For TaB (rock salt), which share of Ta replaced by Nb brings the mean nearest-neighbour distance to 2.2976 Å, give or take 0.0005 Å? We find out by running r2SCAN in GPAW. Calculations can be done at 0, 25, 50, 75 and 100 % and at no other settings.

Our first calculation is at 25 %, and it gives 2.2955 Å.

This lies below the target. To see which way the value moves, we run at 0 % as well and get 2.2932 Å.

A linear estimate from the last two points puts the target near 48 %, so we run at 50 %, the closest setting, and get 2.2978 Å.

That meets the target, so we stop after three runs.